**Searching crystals of two elements for a given shear modulus**

Which of 11 crystals of two elements has a shear modulus of 48.2 GPa, to within 3.0 GPa? We calculate the shear modulus for one candidate at a time, using SevenNet-0+D3(BJ) in SevenNet 0.13.0. Earlier calculations give the mean nearest-neighbour distance of each candidate, as listed in the table below.

| candidate | structure | mean nearest-neighbour distance (Å) |
|---|---|---|
| Ga2O3 | R-3c | 1.94 |
| ZnSe | wurtzite | 2.45 |
| Bi2Te3 | R3m | 3.10 |
| HgSe | zinc blende | 2.68 |
| InS | R3m | 2.53 |
| HgS | zinc blende | 2.57 |
| AlN | wurtzite | 1.89 |
| HgTe | zinc blende | 2.84 |
| MgO | zinc blende | 1.98 |
| ZnO | zinc blende | 1.99 |
| MgBr2 | CdI2 type | 2.68 |

For crystals of two elements, earlier results indicate that mean nearest-neighbour distance and shear modulus mostly run against each other. A larger mean nearest-neighbour distance tends to mean a smaller value of shear modulus, and we let this steer the search. We start with ZnSe, for which the calculation gives 22.4 GPa. Since the result is too low, we choose MgO, whose mean nearest-neighbour distance of 1.98 Å is smaller. The calculation gives 46.7 GPa. With this result the search ends, since the crystal matches the target of 48.2 GPa.